For CoNi6Pd (R-3m), the pressure was sought at which the mean nearest-neighbour distance equalled 2.3824 Å to within 0.0050 Å. All runs used EAM in LAMMPS. The calculations could be set up at 0, 5, 10 and 20 GPa and at no other settings.

The starting point was 0 GPa. The result was 2.4283 Å. Because pressure usually brings the atoms closer together, and because the value so far was too high, the search continued with 10 GPa. This run gave 2.3709 Å. A run at 5 GPa, between 0 GPa and 10 GPa, was made next because the target lay between their results. It gave 2.3970 Å. Although 2.3824 Å fell between the results for 5 GPa and 10 GPa, neither was within the tolerance, and these two settings were adjacent. The closest run was 10 GPa, which gave 2.3709 Å. By linear interpolation, the target corresponded to about 7.8 GPa.